## The volume per atom of Zr4MoC5 (R-3m) as a function of strain along [0001] under uniaxial stress

Calculations with PET-OMAD-S in UPET 0.3.1 are used to answer one question: at which strain along [0001] under uniaxial stress does Zr4MoC5 (R-3m) reach a volume per atom of 12.13 Å³, within 0.01 Å³? Only a fixed set of settings can be run: 0, +0.8, +1.6 and +2.4 %.

A first calculation at 0 % gives 12.09 Å³. Here the result is too low. Since stretching a crystal usually gives it more volume, we can tell where to look rather than guess. The next run uses +1.6 %, and it yields 12.18 Å³. Drawing a straight line through the last two results, we expect the target near +0.71 %. We run at +0.8 %, the closest setting available, and obtain 12.13 Å³. That value is near enough to the target, so we stop after three runs.